For BaSrCuP2 (Cmc2_1), the mean nearest-neighbour distance depends on the biaxial strain in the (001) plane. The aim is a mean nearest-neighbour distance of 2.6204 Å, within 0.0010 Å. We calculate it with PET-OMAD-S in UPET 0.3.1. Calculations are available only at the following settings: -1, 0, +1 and +2 %.

A first calculation at +1 % yields 2.6111 Å.

The current value is too low. We recall that stretching a crystal usually moves its atoms apart. This points to +2 % as the next setting, and the calculation gives 2.6203 Å. That value falls within the tolerance, and the search stops here.